Tuning the volume per atom of WPb2 (P6_222) by pressure

The target was a volume per atom of 21.44 Å³ for WPb2 (P6_222), with a tolerance of 0.01 Å³, and the setting to find was the pressure. All runs used PET-OMAD-S in UPET. Only the settings 0, 0.5, 1 and 1.5 GPa were available for runs, so I could not check anything in between.

The first run, at 0.5 GPa, gave 21.64 Å³. With the result too high, I used the fact that pressure lowers the volume per atom to pick the side of the next step. 1.5 GPa gave 21.45 Å³. That matched the target of 21.44 Å³ within the tolerance, so I stopped.